Using VASP with PBEsol, we calculate the basal-plane lattice thermal conductivity at 300 K of 13 crystals that contain silicon one at a time until one comes within 3.0 W/(m K) of 78.2 W/(m K).

Each candidate's transverse speed of sound has been calculated before, and the values are gathered here.

| candidate | structure | transverse speed of sound (km/s) |
|---|---|---|
| Zr2SiGeO8 | I-4 | 4.13 |
| CdAg2SiTe4 | I-42m | 1.60 |
| Si3Ge | P-4m2 | 4.34 |
| Si7Ge | I-42m | 4.70 |
| CrSi2 | P6_422 | 5.69 |
| ZnSiN2 | R-3m | 4.64 |
| Si7C | I-42m | 5.41 |
| Si11Ge | P3m1 | 4.78 |
| Si7Ge | P-4m2 | 4.70 |
| CdSiP2 | I-42d | 3.17 |
| BaSiF6 | R-3m | 2.48 |
| SiGe | R-3m | 3.79 |
| SiGeO4 | I-4 | 2.80 |

Earlier work on crystals that contain silicon suggests a helpful rule for them: where the transverse speed of sound is higher, the basal-plane lattice thermal conductivity at 300 K is mostly higher as well. This guides the choice.

The search opens with Si11Ge, and its basal-plane lattice thermal conductivity at 300 K is 70.9 W/(m K). The last result is too low, which points to a crystal with a higher transverse speed of sound. For Si7C, with 5.41 km/s, we get 77.4 W/(m K). It therefore matches the target of 78.2 W/(m K), and the search is complete.